### Which of the films with (11-20) faces that contain sulfur has the wanted ionisation energy

Which of 13 films with (11-20) faces that contain sulfur has an ionisation energy of 7.0 eV, within 0.1 eV? The ionisation energy is calculated for one candidate at a time. The calculations use HSE06@PBE in GPAW. These calculations used fixed structures. They had been relaxed earlier with PBE.

We start from known values. Earlier calculations give the band gap of all candidates, listed here.

```
candidate           crystal structure                    film  band gap (eV)
MgHgS2(11-20)                     R3m                   6.2 Å          2.666
ZnCdSeS(11-20)                    R3m                   8.2 Å          2.550
CdHgS2(11-20)                    P3m1                   4.2 Å          2.734
NaSbSeS(11-20)                    R3m                   4.1 Å          2.539
Mg3Se2S(11-20)                   P3m1                   6.2 Å          3.600
ZnS(11-20)                     P6_3mc                   5.8 Å          3.743
ZnBeTeS(11-20)                    R3m                   7.8 Å          2.765
CaBe2CS(11-20)                   P3m1                   5.1 Å          2.051
Cd2TeS(11-20)                       –  8 Å, Te at the surface          2.555
Cd5SeS4(11-20)                    R3m                   6.3 Å          2.505
TlBiS2(11-20)                    R-3m                   8.3 Å          2.192
KBiS2(11-20)                     R-3m                   8.3 Å          2.722
Mg2Zn8Te5S5(11-20)                  –  8 Å, Te at the surface          3.120
```

The choice is guided by earlier results. In films with (11-20) faces that contain sulfur, the band gap and the ionisation energy mostly rise together. A larger band gap points to a higher ionisation energy. Start with CaBe2CS(11-20). The calculation gives 3.8 eV. The value is too low. The next crystal, ZnS(11-20), has a larger band gap: 3.743 eV. It gives 7.0 eV. This is the crystal we were looking for.